### Which share of S replaced by Se gives WMoTeS3 (single layer) the wanted lattice parameter a

Calculations with PBE in GPAW 26.7.0 determine at which share of S replaced by Se the lattice parameter a of WMoTeS3 (single layer) reaches 3.3436 Å, to within 0.0050 Å. Calculations are available only at 0, 33.3, 66.7 and 100 %.

The first run, at 33.3 %, gives 3.3094 Å. This is too low, and a single run does not show which way to go. A second run at 0 % gives 3.2785 Å. A straight line through the last two runs reaches the target at about 70 %. The nearest available setting, 66.7 %, gives 3.3460 Å. This matches the target within the tolerance. The search ends here, after three runs.